Search for a specified volume per atom among crystals that contain zinc

The task is to identify which of 11 crystals that contain zinc has a volume per atom of 24.6 Å³, within 0.5 Å³. The volume per atom is calculated for one candidate at a time with PET-MAD-S 1.6 in UPET. Known values of the mean atomic mass for the candidates are as follows.

| candidate | mean atomic mass (u) |
|---|---|
| MgZn2Te3 (P-4m2) | 89.6 |
| Zn3Hg2SeS4 (R3m) | 80.5 |
| ZnPtSe2 (C2/m) | 104.6 |
| Zn3Cd4Te6Se (Cm) | 106.5 |
| ZnRuP2 (R3m) | 57.1 |
| CdZnS2 (P4/mmm) | 60.5 |
| MgZnO2 (R-3m) | 30.4 |
| Zn3Be2SeS4 (R3m) | 42.1 |
| Zn3Pb3Se4S2 (P4mm) | 99.8 |
| ScZn3Ag4 (Im-3m) | 84.1 |
| ZnS (P6_3/mmc) | 48.7 |

Earlier results for crystals that contain zinc show that those with a higher mean atomic mass mostly have a larger volume per atom. This guides the choice of the next candidate.

1. A first calculation, for ScZn3Ag4, gives 16.8 Å³.
2. Since the result falls short of the target, the next candidate should have a higher mean atomic mass. This is Zn3Cd4Te6Se (106.5 u), which gives 31.3 Å³.
3. A linear estimate from the last two results places the target near a mean atomic mass of 96.1 u. The closest remaining candidate is Zn3Pb3Se4S2, at 99.8 u. Its result is 24.5 Å³.

This crystal matches the target of 24.6 Å³ within the tolerance. The search ends after three runs.